Exercise: at which strain along [100] under uniaxial stress does the transverse strain of ZrTi4N5 (I4/m) reach 0.26 %, within 0.05 %? Calculations with PBE in VASP answer this. The search is restricted to -2.4, -1.2, +1.2 and +2.4 %, since no other settings can be run.

At -2.4 %, the first run gives 0.51 %.

With the value too high and given that a crystal that is stretched in one direction usually shrinks across it, the search moves to -1.2 %. Result: 0.25 %. The result meets the target 0.26 % within the tolerance, so no further run is needed.